We look for the uniaxial strain along z at which the volume per atom of CdGa2Se4 (I-4) reaches 25.24 Å³, within 0.04 Å³, and answer this with PBEsol calculations in the unnamed plane-wave code. We restrict the search to -3, -2.25, -1.5, -0.75 and 0 %, since the setup allows runs at these settings only.

The first result is 24.68 Å³, at −2.25 %. The current value is too low, and stretching a crystal usually gives it more volume. The next run therefore uses −1.5 % and returns 24.87 Å³. A linear estimate from the last two runs puts the target near −0.04 %. We run the nearest available setting, 0 %, and get 25.25 Å³. This lies within the tolerance, and the search closes after three runs.